At which strain along [010] under uniaxial stress does the uniaxial stress of FePd2Pt (Pmmm) reach 2.7 GPa, within 0.3 GPa? We answer this with SevenNet-l3i5 calculations in SevenNet. Only the settings -1.6, -0.8, +0.8 and +1.6 % are available for runs.

Starting at +0.8 % gives 1.3 GPa.

So far the result is too low. We know that more stretching needs more tensile stress. This points to +1.6 % as the next setting, which gives 2.7 GPa.

The target is reached at +1.6 %, with 2.7 GPa. This took two runs.